Candidates are drawn from 13 crystals of space group C222, and for each in turn the minimum optical phonon frequency is calculated with PBEsol in the unnamed plane-wave code. The aim is a value of 149.6 cm⁻¹, within 3.0 cm⁻¹.

The following table gives, for each candidate, the bulk modulus as found in earlier calculations.

```
candidate    bulk modulus (GPa)
Ti2VSi4Ge2                154.3
TaW2Ge6                   181.1
NbMo2Si6                  208.8
Ti2NbGe6                  138.8
Ti2NbSi4Ge2               156.4
TiTa2Si6                  183.4
NbV2Si6                   185.8
NbW2Si6                   218.2
Al5InAs6                   69.3
Al5InP6                    83.4
Ti2TaSi4Ge2               159.5
TiNb2Si6                  176.7
Nb2VSi6                   185.9
```

Among crystals of space group C222, a higher bulk modulus has mostly gone with a higher minimum optical phonon frequency in earlier results, and the choice is guided by this. Starting with TiTa2Si6, one obtains 103.5 cm⁻¹. The result falls short of the target. The next candidate is therefore NbW2Si6, whose bulk modulus is higher at 218.2 GPa, and it yields 148.8 cm⁻¹. This crystal meets the target within the tolerance and is the one sought, found after two runs.